We look for the pressure at which the entropy at 298 K of ZrO2 (P4_2/nmc) equals 18.20 J/(K·mol of atoms), allowing a tolerance of 0.10 J/(K·mol of atoms). The answer comes from calculations with r2SCAN in VASP. Keep in mind that runs exist only for 0, 5, 10, 15 and 20 GPa, so the answer must be one of these settings.

At 20 GPa, the starting point, the result is 15.30 J/(K·mol of atoms).

Run one used an extreme setting and fell short of the target. With only one direction left to try, 10 GPa came next and gave 16.53 J/(K·mol of atoms).

Drawing a straight line through the last two points gives about -3.6 GPa for the target. The nearest setting we can use is 0 GPa. It gives 18.20 J/(K·mol of atoms).

This meets the target within the tolerance, and the search stops after three runs.